**Adjusting pressure to set the lattice parameter a of TiSi3C4 (P3m1)**

The aim is to find the pressure at which the lattice parameter a of TiSi3C4 (P3m1) equals 3.101 Å to within 0.001 Å. Calculations were performed with PBEsol in VASP 6.6.1. Within this data set, the setting takes the values 0, 1.5, 3 and 4.5 GPa only.

At 0 GPa, the first calculation yields 3.123 Å.

The result is too high. The side of the next step is fixed by the fact that pressure usually shortens the lattice parameters, and the run at 1.5 GPa gave 3.115 Å.

The last two results, connected by a straight line, meet the target at about 4.1 GPa. At 4.5 GPa, the closest available setting, the result is 3.101 Å.

This is within the tolerance, and the search ends after three runs.